The question is which of 9 crystals that contain rhenium has a mean nearest-neighbour distance of 2.131 Å, within 0.020 Å. We calculate the mean nearest-neighbour distance one candidate at a time, with SevenNet-0 in SevenNet.

The mean atomic mass is already known for each candidate, as listed below.

```json
[
  {"candidate": "K2ReICl5", "structure": "I4mm", "mean atomic mass (u)": 63},
  {"candidate": "Ba2TlReO6", "structure": "Fm-3m", "mean atomic mass (u)": 76},
  {"candidate": "GaPt2Re", "structure": "Heusler", "mean atomic mass (u)": 162},
  {"candidate": "ZrHfRe2Si2", "structure": "Pm", "mean atomic mass (u)": 116},
  {"candidate": "ZrHfRe2Si2", "structure": "Amm2", "mean atomic mass (u)": 116},
  {"candidate": "K2ReI6", "structure": "Fm-3m", "mean atomic mass (u)": 114},
  {"candidate": "Sr2CoReO6", "structure": "I4/m", "mean atomic mass (u)": 52},
  {"candidate": "ReMo3", "structure": "Pm-3n", "mean atomic mass (u)": 119},
  {"candidate": "Ba2LiReO6", "structure": "Fm-3m", "mean atomic mass (u)": 56}
]
```

In earlier results for crystals that contain rhenium, the mean atomic mass and the mean nearest-neighbour distance mostly rise together: a higher mean atomic mass tends to come with a larger mean nearest-neighbour distance. This informs which candidate we take.

The search begins with K2ReICl5, whose mean nearest-neighbour distance turns out to be 2.638 Å.

That is too high, so we turn to a crystal with a lower mean atomic mass: Sr2CoReO6, whose mean atomic mass is 52 u. It gives 2.079 Å.

A straight line through the last two results puts the target at a mean atomic mass of about 53 u. Of the remaining candidates, Ba2LiReO6 comes nearest (56 u), and it gives 2.140 Å.

The search is complete after three runs, since this crystal meets the requirement.